**The change in volume per atom of Al2CuAg2Ir (P-4m2) as a function of pressure**

The aim is to find, by calculation with MACE-MPA-0 in MACE 0.3.16, the pressure for which the change in volume per atom of Al2CuAg2Ir (P-4m2) equals -8.7 % within 0.4 %. Calculations are available at 4, 8, 12 and 16 GPa and at no other settings.

The search opens with a run at 16 GPa, which gives -11.0 %.

Too low a value from the first run, made at the end of the available range, leaves only one direction open. The next run therefore uses 12 GPa and gives -9.0 %. Here the result agrees with the target of -8.7 % to within the tolerance, and the search closes after two runs.